## Screening selenium-doped crystals by substitution energy

Among 11 selenium-doped crystals, we search for a substitution energy of -0.551 eV, with a tolerance of 0.050 eV. The substitution energy is calculated for one candidate after another, with PET-OMAD-S+D3(BJ) in UPET 0.3.1.

Earlier calculations give the change in volume per atom for each candidate. They are listed in the table below.

```
candidate   crystal structure                      defect  change in volume (%)
GaIn2As3                I-4m2  Se-doped, cell of 30 atoms                   0.4
CdS               zinc blende  Se-doped, cell of 32 atoms                   0.8
Sb2Te2S                  P3m1  Se-doped, cell of 45 atoms                   0.4
MgZnCdTe3              P6_3mc  Se-doped, cell of 36 atoms                  -1.2
AlP               zinc blende  Se-doped, cell of 54 atoms                   0.3
In2AsP                  P-4m2  Se-doped, cell of 24 atoms                   1.5
WMo3S8                   Pmm2  Se-doped, cell of 24 atoms                   1.0
CuInS2                  I-42d  Se-doped, cell of 32 atoms                   1.7
MgZn5Te3S3               P3m1  Se-doped, cell of 36 atoms                   0.7
AlAs                 wurtzite  Se-doped, cell of 36 atoms                  -0.2
AlGa2As2P                Imm2  Se-doped, cell of 30 atoms                   0.2
```

I used a trend from earlier results for selenium-doped crystals. In these, a larger change in volume per atom mostly comes with a higher substitution energy.

Our first candidate is Se-doped AlGa2As2P, with a calculated substitution energy of -0.427 eV. The value is too high, so the next crystal needs a smaller change in volume per atom. We try Se-doped AlAs (-0.2 %) and get -0.576 eV. Se-doped AlAs gives -0.576 eV, which is close enough to -0.551 eV. The search is finished after two runs.